## Which biaxial strain in the (001) plane gives EuBi3 (P4/mmm) the wanted strain normal to the plane

The task was to set the biaxial strain in the (001) plane so that EuBi3 (P4/mmm) had a strain normal to the plane of 0.988 %, within 0.200 %. Calculations with r2SCAN in the unnamed plane-wave code answered it. We could run the calculations at -1.5, -0.75, +0.75 and +1.5 % and at no other settings.

First we tried −1.5 %. That gave 2.124 %. So far the result was too high. It is known that a crystal that is stretched in a plane usually gets thinner across it. That pointed to −0.75 % as the next setting. The run gave 1.105 %. The target was 0.988 %, and this result fell within the tolerance. The search ended.